### Setting the volume per atom of WSi2 (I4/mmm) by compressive stress along z

Which compressive stress along z gives WSi2 (I4/mmm) a volume per atom of 13.77 Å³? A deviation of up to 0.01 Å³ is accepted. The volume per atom is calculated with PBE in the unnamed code. The choice of setting is limited to -8, -5, -0.5, 0 and 0.5 GPa.

The first run, at 0 GPa, gives 13.68 Å³. The value is too low. One run cannot tell the direction. We try 0.5 GPa next and get 13.67 Å³.

A straight line through the last two results points to −4.50 GPa. The nearest setting we can use is −5 GPa. It gives 13.77 Å³. Close enough to the target of 13.77 Å³. The search ends after three runs.

The table lists all runs in the order they were made.

| stress (GPa) | volume per atom (Å³) |
|---|---|
| 0 | 13.68 |
| 0.5 | 13.67 |
| −5 | 13.77 |